This section searches for the biaxial strain in the (010) plane that gives Cd2Ag3BiO6 (C2/m) a density of 7.290 g/cm³, within 0.010 g/cm³, using MACE-MPA-0 in MACE 0.3.16. The available settings are -3, -2, -1 and 0 %. Calculations at any other setting cannot be requested.

A first run at -1 % yields 7.158 g/cm³. The next run uses -3 %. It was chosen because the value so far is too low and because stretching a crystal usually lowers its density. The result is 7.288 g/cm³. This meets the target within the tolerance, and the search is complete after two runs.